### A survey of crystals that contain titanium for a target density of states near the Fermi level

There are 14 crystals that contain titanium to choose from, and the aim is a density of states near the Fermi level of 0.368 states/eV per atom, within 0.030 states/eV per atom. Each candidate's density of states near the Fermi level is computed separately at the PBE level in GPAW 26.7.0. From earlier work, the volume per atom is available for each of the candidates, and is collected in the following table.

```
candidate	volume per atom (Å³)
TiSb (rock salt)	21.9
TiAlMo (P3m1)	16.2
TiPd (Pmma)	15.7
La2TiCoO6 (Fm-3m)	12.2
Ti2NbVSi4 (Pmm2)	14.7
HfTiCo4Ge4 (Cmmm)	14.4
Li3Ti (Cu3Au type)	18.0
ZrTi2N3 (P-3m1)	10.4
TiRu2Mo (P4/mmm)	14.7
TiIrSi2 (Pmc2_1)	14.4
TiNiCu2 (F-43m)	12.7
TiVC2 (P4/mmm)	9.6
Ti2SiGe3 (C2)	15.6
Ti4AlW2Sn (R-3m)	16.6
```

Which candidate to try is decided with reference to crystals that contain titanium, for which earlier work shows that a larger volume per atom is mostly accompanied by a higher density of states near the Fermi level.

For TiRu2Mo, the first crystal calculated, the density of states near the Fermi level is 0.784 states/eV per atom.

The next candidate, La2TiCoO6, has a smaller volume per atom, namely 12.2 Å³, since the last result was too high. Its value is 0.499 states/eV per atom.

Joining the last two results by a straight line suggests a volume per atom near 11.1 Å³. Among those left, ZrTi2N3 (10.4 Å³) is the nearest and gives 0.374 states/eV per atom.

The result agrees with the target of 0.368 states/eV per atom to within the tolerance, so this crystal is the one required.